This section searches 14 crystals that contain hafnium for one with a formation energy of -1.7569 eV/atom, to within 0.0400 eV/atom. Candidates are calculated one at a time with PBE+D3(BJ) in GPAW 26.7.0.

The mean nearest-neighbour distance of each candidate, known from earlier calculations, is listed in the table below.

| candidate | mean nearest-neighbour distance (Å) |
|---|---|
| HfCdCl6 (R3) | 2.4883 |
| ZrHfTi2S8 (P3m1) | 2.4838 |
| Hf3Ti2Te10 (P-3m1) | 2.8207 |
| Zr2HfVSe8 (C2/m) | 2.5944 |
| ZrHfSe2S2 (P3m1) | 2.5896 |
| HfSn3Se8 (P2/m) | 2.7041 |
| ZrHf3S8 (P2/m) | 2.5414 |
| HfTiF8 (P2) | 1.8874 |
| HfTiBrCl7 (P1) | 2.3394 |
| HfAsI (P3m1) | 2.7395 |
| HfVW2S8 (Pmm2) | 2.4078 |
| HfSnS4 (P3m1) | 2.5595 |
| HfTaW2S8 (P-6m2) | 2.4569 |
| ZrHfSeS3 (Cm) | 2.5616 |

For crystals that contain hafnium, it is known from earlier results that the mean nearest-neighbour distance and the formation energy mostly rise together: those with a larger mean nearest-neighbour distance tend to have a higher formation energy. This served as a guide in choosing. The search begins with ZrHfSe2S2, for which the calculation gives -1.5212 eV/atom. Since the result lies above the target, the next candidate should have a smaller mean nearest-neighbour distance. This is HfCdCl6, with 2.4883 Å, and its calculation gives -1.6778 eV/atom. A linear estimate from the two most recent results places the target near a mean nearest-neighbour distance of 2.4371 Å. Among the crystals left, HfTaW2S8, with 2.4569 Å, is closest and yields -1.0951 eV/atom. With HfTaW2S8, the result moved in the direction opposite to the one suggested by the mean nearest-neighbour distance. The rule of thumb is thus only approximate, and the search proceeds. With the result too high, HfVW2S8 is chosen next for its smaller mean nearest-neighbour distance of 2.4078 Å. It gives -1.0189 eV/atom. Against the rule of thumb, HfVW2S8 lies further from the target than the previous candidate. Evidently the mean nearest-neighbour distance is not all that counts, and further candidates are considered. With the result too high, HfTiBrCl7 is chosen next for its smaller mean nearest-neighbour distance of 2.3394 Å. It gives -1.7778 eV/atom. This value meets the target within the tolerance, so this crystal is the one being looked for.